**Matching a wanted maximum zone-centre phonon frequency without LO shift within crystals of space group P2/m that contain nitrogen**

This search looks among 11 crystals of space group P2/m that contain nitrogen for one whose maximum zone-centre phonon frequency without LO shift equals 658.1 cm⁻¹, within 4.0 cm⁻¹. Candidates are calculated one after the other with r2SCAN in VASP.

Previous calculations have determined the volume per atom of each candidate. These values are collected in the table below.

| candidate | volume per atom (Å³) |
|---|---|
| Y2AlInN4 | 12.6 |
| ScAlIn2N4 | 11.3 |
| Y2ScGaN4 | 12.6 |
| ScAl2InN4 | 10.1 |
| YScIn2N4 | 12.9 |
| YScAl2N4 | 10.6 |
| ScAl2GaN4 | 9.4 |
| Y2AlGaN4 | 11.7 |
| Y2ScInN4 | 13.4 |
| LuScIn2N4 | 12.6 |
| Y2ScAlN4 | 12.3 |

Earlier results for crystals of space group P2/m that contain nitrogen show that those with a larger volume per atom mostly have a lower maximum zone-centre phonon frequency without LO shift. The next candidate is chosen with this in mind.

1. For the first candidate, ScAl2InN4, the calculation gives 680.0 cm⁻¹.
2. Because the value is too high, the search turns to YScAl2N4, which has a larger volume per atom (10.6 Å³). The calculation gives 697.3 cm⁻¹.
3. The value for YScAl2N4 went in the wrong direction, despite what the volume per atom suggested. The volume per atom alone does not fix the result, so the search carries on. Since the value is too high, a candidate with a larger volume per atom is chosen next. This is ScAlIn2N4, whose volume per atom is 11.3 Å³, and its result is 658.6 cm⁻¹.

With this result inside the tolerance, the crystal is identified, and the workflow stops after three runs.